Which of 13 films with (11-20) faces reaches an electron affinity of 3.929 eV, within 0.080 eV, is settled by calculation. With PBEsol in Quantum ESPRESSO 7.5, the candidates are treated one at a time. For each candidate, the band gap is already known from previous calculations, and the table below gathers them.

| candidate | crystal structure | film | band gap (eV) |
|---|---|---|---|
| YScO3(11-20) | R3c | 8.3 Å | 3.639 |
| MgZnO2(11-20) | R-3m | 6.0 Å | 1.110 |
| SrCa4S5(11-20) | R-3m | 4.0 Å | 2.873 |
| LiGaO2(11-20) | R-3m | 5.8 Å | 2.571 |
| Al2GaInN4(11-20) | P3m1 | 4.8 Å | 1.070 |
| Zn2Cd3Se2S3(11-20) | R3m | 6.1 Å | 1.781 |
| Hf2AgN3(11-20) | R-3m | 8.2 Å | 0.996 |
| Ga5SbAs4(11-20) | R3m | 8.1 Å | 0.814 |
| SrClF(11-20) | P6_3/mmc | 8.2 Å | 5.291 |
| AlInTeC(11-20) | R3m | 7.7 Å | 0.953 |
| MgSiN2(11-20) | R-3m | 8.5 Å | 2.396 |
| TiTl2F6(11-20) | P-3m1 | 5.9 Å | 4.025 |
| ScAlInN3(11-20) | P3m1 | 9.4 Å | 0.397 |

Within films with (11-20) faces, earlier results show a larger band gap mostly paired with a smaller electron affinity, and this is what guides the choice here.

The search starts with MgZnO2(11-20). Its electron affinity is 3.803 eV.

The value falls short, so we pick AlInTeC(11-20), whose band gap is smaller at 0.953 eV. It yields 3.964 eV.

Its result lies within the tolerance of the target, so this is the crystal sought, found after two runs.